To find a crystal with an effective hole mass of 0.34 mₑ, within 0.01 mₑ, among 13 crystals that contain cadmium, we calculate the effective hole mass of the candidates one by one, with PBEsol in VASP. Earlier calculations give the band gap of each candidate, as listed below.

```
candidate	structure	band gap (eV)
Cd7Se2S5	I-4m2	0.780
Cd6TeSe3S2	Cm	0.557
Mg5CdTe5Se	Cm	1.876
Cd6Te2Se3S	Cm	0.445
Mg3Zn6Cd3Se11S	P31m	0.902
Cd8Se7S	Pm	0.561
Mg5Cd3Se8	P222	1.660
MgCd7Te2Se2S4	Pm	0.315
Cd3Se2S	I-4m2	0.607
Cd4TeSeS2	Cm	0.380
ZnCd3S4	P-43m	1.203
Cd2GeSnO6	R3	0.827
SrCaCd4P4	C2/m	0.806
```

For crystals that contain cadmium, earlier results suggest that where the band gap is larger, the effective hole mass is mostly larger as well. That points us toward the next candidate.

First we calculate Cd6TeSe3S2 and obtain 0.17 mₑ.

That is too low, so we turn to a crystal with a larger band gap: Cd7Se2S5, whose band gap is 0.780 eV. It gives 0.25 mₑ.

A straight line through the last two results puts the target at a band gap of about 1.031 eV. Of the remaining candidates, Mg3Zn6Cd3Se11S comes nearest (0.902 eV), and it gives 0.34 mₑ.

This crystal satisfies the requirement, and we can stop after three runs.